### Search among crystals of space group P-4m2 for a target minimum optical phonon frequency

Among 10 crystals of space group P-4m2, a crystal with a minimum optical phonon frequency of 87.66 cm⁻¹, within 4.00 cm⁻¹, is sought. Calculations with PET-OMat-S in UPET are carried out for one candidate after another. Values of the bulk modulus from earlier calculations are given below for all candidates.

```
candidate    bulk modulus (GPa)
Sc2Fe3Ru3C2              166.55
TiV3Mn8                  200.52
Lu2FeRuSi2               103.52
GaAlN2                   180.19
In6Sb5As                  40.01
AlFeCu3Pd3               149.20
CdCuS2                    64.52
ScIn5N6                  122.35
Co3Ni3Cu2                184.84
LiInTe2                   25.73
```

The choice was guided by earlier results for crystals of space group P-4m2, in which the minimum optical phonon frequency is mostly higher where the bulk modulus is higher.

1. The search begins with CdCuS2, which gives 70.27 cm⁻¹.
2. With the result too low, Lu2FeRuSi2 is taken next, as its bulk modulus of 103.52 GPa is higher. It gives 89.55 cm⁻¹.

The target of 87.66 cm⁻¹ is matched within the tolerance by this crystal, and the search was closed after two runs.